## Choosing the share of Fe replaced by Ni at which FeO (rock salt) attains a required net spin moment per atom

This section looks for the share of Fe replaced by Ni at which the net spin moment per atom of FeO (rock salt) comes to 1.46 μB (to within 0.06 μB). The calculations use PBE in VASP. Calculations can be run only at the following settings: 0, 25, 50, 75 and 100 %.

The search starts at 0 %. The result there is 2.00 μB. With the first setting already at the limit of the range and its result too high, every remaining candidate lies on one side. Next in line is 25 %, with a result of 1.75 μB. A straight line through the last two runs reaches the target at about 54 %. The nearest available setting is 50 %, which gives 1.50 μB. The value lies inside the tolerance, so the search finishes with three runs.